Problem: which of 14 crystals that contain nitrogen has an elastic constant C44 of 48 GPa, within 5 GPa? The elastic constant C44 is calculated with PET-OMat-S in UPET 0.3.1, one candidate at a time. Earlier calculations give the formation energy for each candidate, as listed below.

| candidate | structure | formation energy (eV/atom) |
|---|---|---|
| ZrTi3Nb2N6 | P4/mmm | -1.4747 |
| VN | rock salt | -1.0387 |
| TaCrN2 | P4/mmm | -0.7353 |
| Hf4VN3 | P6_3/mmc | -1.2854 |
| Ti3NbN4 | R-3m | -1.5718 |
| In8P3N5 | P3m1 | 0.0720 |
| VMo2N3 | P-6 | -0.5810 |
| HfSiN2 | P4/mmm | -0.6077 |
| CrFeN2 | P-4m2 | -0.3547 |
| Sr2GaAsN4 | P4mm | -0.3216 |
| Al5GaN6 | R3 | -1.3067 |
| Zr2Ti2VN5 | R3m | -1.5906 |
| ScAl2InN4 | P-42m | -1.0498 |
| Y2In3N5 | I4/mmm | -0.5631 |

For crystals that contain nitrogen, earlier results indicate that the elastic constant C44 is mostly lower where the formation energy is higher. The choice of candidates follows this trend.

First candidate: HfSiN2, with 23 GPa. Too low. Next is a crystal with a lower formation energy, namely VN (-1.0387 eV/atom), which gives 114 GPa. Fitting a straight line to the last two results gives a formation energy of roughly -0.7261 eV/atom. Of those left, TaCrN2 (-0.7353 eV/atom) is nearest, and its value is 51 GPa. The result is within the tolerance, so this is the crystal that was looked for.